For ZnBeSe2 (R3m), the biaxial strain in the (0001) plane that gives a basal-plane lattice thermal conductivity at 300 K of 24.16 W/(m K), within 0.10 W/(m K), is sought with PBEsol calculations in VASP. The search is limited to runs at 0, +0.5, +1 and +1.5 %.

Starting at +0.5 % gives 23.77 W/(m K).

Too low so far. With a single run the direction is unknown, so 0 % is tried next: 24.40 W/(m K). The target of 24.16 W/(m K) lies between the results for 0 % and +0.5 %, the two neighbouring settings, and is matched by neither within tolerance, so no setting is found. 0 % is closest, with 24.40 W/(m K). A linear estimate between them gives about +0.19 %.